The task is to locate the biaxial strain in the (001) plane for which the band gap of MgTi2O5 (Cmcm) equals 2.677 eV, with a tolerance of 0.010 eV. All runs use PBE in Quantum ESPRESSO. Runs can be carried out at -2, -1, 0, +1 and +2 %, and at no other settings.

The first run, at 0 %, gives 2.815 eV. A second run at −2 % serves to find the direction, as the first value is too high. This run yields 2.896 eV. Reversing direction after the wrong step, the next run is made at +1 % and yields 2.747 eV. The last two runs, joined by a straight line, point to roughly +2.4 %. Since +2 % is the nearest setting available, it is calculated next and gives 2.676 eV. The result is close enough to the target value of 2.677 eV, so the search ends after four runs.